**The biaxial strain in the (010) plane that gives WMo2Si6 (C222) a chosen strain normal to the plane**

The target is a strain normal to the plane of -0.64 % for WMo2Si6 (C222), within 0.07 %. The setting to vary is biaxial strain in the (010) plane. Each run uses PBEsol in VASP. The settings at which a calculation may be performed are restricted to -1.5, -0.75, +0.75 and +1.5 %.

The first result is -0.35 %. It comes from the run at +0.75 %.
So far the result was too high. It is known that a crystal that is stretched in a plane usually gets thinner across it. That pointed to +1.5 % as the next setting. The run gave -0.67 %.
This is within the tolerance. The search ends here.
An interpolation between the runs gives a setting of about +1.430 % for exactly -0.64 %.